### Finding the share of Ga replaced by Al that gives Ga2TeS2 (I4_1md) a chosen electronic permittivity

At which share of Ga replaced by Al does the electronic permittivity of Ga2TeS2 (I4_1md) reach 6.64, to within 0.04? We answer this with PBEsol calculations in the unnamed code. Keep in mind that runs can be done only at 0, 25, 50, 75 and 100 %.

Starting at 75 %, we get 6.21.

The result lies too low. A single run shows no direction, so we add one at 50 %, giving 6.44.

A linear estimate from the last two runs puts the target near 28 %. We run at 25 %, the closest setting available, and get 6.64.

This result is close enough to 6.64, so we stop here.